### Screening crystals that contain vanadium by formation energy

Here we search among 11 crystals that contain vanadium for one with a formation energy of −0.8332 eV/atom, within 0.0400 eV/atom. Each candidate is calculated in turn with PET-OMat-S in UPET 0.3.1. For each candidate, the mean nearest-neighbour distance is available from previous calculations and is listed below.

```
candidate    structure  mean nearest-neighbour distance (Å)
VCo6Ge6         P6/mmm                                 2.44
NbVN2             P3m1                                 1.93
TiV2       cubic Laves                                 2.66
VN             WC type                                 2.06
Ti3VSi3Ge           Pm                                 2.49
YVAs4           Pmn2_1                                 2.65
VRu          CsCl type                                 2.60
LiVSeS              Cm                                 2.48
VSi3            I4/mmm                                 2.56
VB                Cmcm                                 2.02
V2GeSnH2          Pmm2                                 2.11
```

Within crystals that contain vanadium, earlier results show the mean nearest-neighbour distances and formation energies mostly rising together, with a larger mean nearest-neighbour distance usually meaning a higher formation energy. This is what guides our choice. For the first candidate, V2GeSnH2, the calculation gives −0.0468 eV/atom. That is too high, so next comes a crystal with a smaller mean nearest-neighbour distance: VB, whose mean nearest-neighbour distance is 2.02 Å. It gives −0.8399 eV/atom. This crystal meets the target of −0.8332 eV/atom within the tolerance, which ends the search after two runs.